I want to find the biaxial strain in the (11-20) plane at which NaLiTaNbO6 (R3) has an in-plane stress of −3.6 GPa, to within 0.7 GPa. The runs use PET-OMAD-S in UPET. The calculations can be set up at -3, -1.5, +1.5 and +3 %, and at no other settings.

The first run, at −3 %, gives −8.2 GPa. The value so far is too low. Since more stretching needs more tensile stress, the next run moves to +1.5 %, which gives 3.1 GPa. A straight line through the last two runs reaches the target at about −1.2 %. The nearest available setting is −1.5 %, which gives −3.8 GPa. With −3.8 GPa at −1.5 %, the target of −3.6 GPa is met. The search used three runs.